## Adjustment of the mean nearest-neighbour distance of Al3Ag (Cmmm) by strain along [010] under uniaxial stress

The aim is to determine the strain along [010] under uniaxial stress for which Al3Ag (Cmmm) attains a mean nearest-neighbour distance of 2.853 Å, within a tolerance of 0.001 Å. The calculations are carried out in LAMMPS 22 Jul 2025 with EAM. Calculations are available only at the following settings: -0.8, 0, +0.8 and +1.6 %.

The initial setting is -0.8 %, and the corresponding result is 2.862 Å. At the extreme setting used first, the value was too high. This leaves only the settings on one side to be tried. The run at 0 % gives 2.853 Å. This lies within the tolerance around the target of 2.853 Å, and the search ends after two runs.